Search for the biaxial strain in the (001) plane that sets the volume per atom of GaFe2Sb (P2_1)

We determine, with PBE calculations in Quantum ESPRESSO, the biaxial strain in the (001) plane that brings the volume per atom of GaFe2Sb (P2_1) to 14.38 Å³ within 0.02 Å³. Calculations are available only at -2.4, -1.6, -0.8 and 0 %.

The first run, at 0 %, gives 14.65 Å³. So far the value is too high. The next setting, -1.6 %, is chosen on the side indicated by the fact that stretching a crystal usually gives it more volume, and it gives 14.39 Å³. This run is within the tolerance, and the search concludes after two runs.